**On the strain along [0001] under uniaxial stress required for a chosen volume per atom in ScNbCS (R3m)**

We determine the strain along [0001] under uniaxial stress at which the volume per atom of ScNbCS (R3m) reaches 13.754 Å³ to within 0.010 Å³, using PBEsol calculations in GPAW. No settings other than -2.4, -1.6, -0.8 and 0 % were included in the calculations.

The search begins at -1.6 %, where the value is 13.783 Å³.

The present value is too high. Because stretching a crystal usually gives it more volume, the appropriate next setting is -2.4 %, and this yields 13.730 Å³. The target of 13.754 Å³ is bracketed by the neighbouring settings -2.4 % and -1.6 %, but both results lie outside the tolerance. The best available setting is -2.4 %, which gives 13.730 Å³, and a straight-line interpolation puts the target at approximately -2.04 %.